Runs in the unnamed code with revPBE are used to find the volume per atom at which the pressure of Au (Pm-3m) comes to 2.9 GPa, to within 0.5 GPa. No setting other than 20.402, 20.761, 21.252 and 22.952 Å³ can be run.

The first run, at 20.402 Å³, gives 4.3 GPa.
So far the result is too high. It is known that a smaller volume means a higher pressure. The search therefore moves to 21.252 Å³, which gives 0.0 GPa.
A straight line through the last two runs reaches the target at about 20.68 Å³. The nearest available setting, 20.761 Å³, gives 2.6 GPa.
The result is within the tolerance. The search is complete after three runs.